**BiBrO (P4/nmm): the share of Br replaced by Cl that gives a wanted mean nearest-neighbour distance**

At which share of Br replaced by Cl does the mean nearest-neighbour distance of BiBrO (P4/nmm) reach 2.6123 Å, within 0.0020 Å? Calculations with PBE+D3(BJ) in ABINIT answer this. We can run at 0, 25, 50, 75 and 100 % and at no other setting.

The first run, at 0 %, gives 2.6237 Å. Since the first run was already at an end of the range and came out too high, all remaining settings lie on one side. 25 % is next and gives 2.6117 Å. That is within tolerance, so no further run is needed. The search took two runs. Between the runs, an interpolation puts exactly 2.6123 Å near 23.8 %.